**Finding the biaxial strain in the (001) plane that gives Sr2ZrTiO6 (I4/m) a set volume per atom**

Using VASP 6.6.1 with PBE, we change the biaxial strain in the (001) plane for Sr2ZrTiO6 (I4/m) until its volume per atom lies within 0.02 Å³ of 13.47 Å³. No setting other than -0.75, 0, +0.75 and +1.5 % can be run.

At 0 %, the first result is 13.20 Å³. So far the result is too low, and stretching a crystal usually gives it more volume. The search therefore moves to +1.5 % and obtains 13.48 Å³. The result is close enough to 13.47 Å³, and the search ends here.